The task is to find the biaxial strain in the (0001) plane at which Si3Ge2C (P3m1) has a volume per atom of 18.305 Å³. A deviation of 0.040 Å³ is allowed. Each run uses PBEsol in GPAW. The calculations can be done only at 0, +1, +2 and +3 %.

We start at 0 %. The result is 17.445 Å³.

Our value is too low. It is known that stretching a crystal usually gives it more volume. This points to +2 % as the next setting. With +2 %, the value is 18.018 Å³.

A linear estimate from the last two runs points to about +3.0 %. We take the nearest setting, +3 %. The result is 18.306 Å³.

This result matches 18.305 Å³ within the tolerance. So the search is complete.